## Choosing one of the crystals of space group P-43m by its bulk modulus

The question here was which of the 10 crystals of space group P-43m reaches a bulk modulus of 35.9 GPa to within 2.0 GPa. I used PBEsol in GPAW 26.7.0 and calculated the candidates one after the other.

I started from earlier calculations of the formation energy, which I collected for all candidates in this table:

```
candidate	formation energy (eV/atom)
Be3HgS4	-0.790
Sn5C3	0.943
CaLi3GaTe4	-0.714
RbK3Na4Te4	-0.897
Si5Sn3	0.130
Li4Mg4Bi3As	-0.494
NaAg3I4	-0.591
SiGe4Sn3	0.051
BaLi3GaTe4	-0.680
SrLi3GaTe4	-0.697
```

Since earlier results for crystals of space group P-43m show that a higher formation energy mostly means a higher bulk modulus, I used the formation energy to decide where to look next. For RbK3Na4Te4, the first candidate, I got a bulk modulus of 16.1 GPa. This was too low, so I chose a crystal with a higher formation energy next: Li4Mg4Bi3As, whose formation energy is -0.494 eV/atom. It gave 37.3 GPa. This crystal matches the target of 35.9 GPa within the tolerance, which ended my search.